## Searching crystals of space group I-4 for a target band gap

Which of 13 crystals of space group I-4 reaches a band gap of 1.537 eV within 0.200 eV? I address this with HSE06@PBE calculations in GPAW, one candidate after another. All structures were relaxed with r2SCAN prior to the calculations reported here. The following table lists the mean atomic mass of all candidates, which is known beforehand.

| candidate | mean atomic mass (u) |
|---|---|
| AlPO4 | 20.33 |
| AlAsO4 | 27.65 |
| ZnSiPbSe4 | 88.08 |
| Hf2NbAlO8 | 50.41 |
| ZnGa2S4 | 47.58 |
| BSbO4 | 32.76 |
| AlNO4 | 17.50 |
| WPb2TeO8 | 71.15 |
| Si9Ge | 32.54 |
| ZnAl2Se4 | 62.18 |
| AlSbO4 | 35.46 |
| SiGeO4 | 27.45 |
| Mg2SiGeAs4 | 56.13 |

Since earlier results for crystals of space group I-4 mostly pair a higher mean atomic mass with a smaller band gap, I use the mean atomic mass to pick which candidate to try.

1. The first candidate is AlPO4, for which I obtain 7.657 eV.
2. The result exceeds the target. I therefore choose WPb2TeO8, whose mean atomic mass is higher at 71.15 u, and obtain 3.748 eV.
3. The value lies above the target, so I select ZnSiPbSe4, with a higher mean atomic mass of 88.08 u. I find 1.601 eV.

This crystal matches the target of 1.537 eV within the tolerance, so it is the one I was looking for. The search took three runs.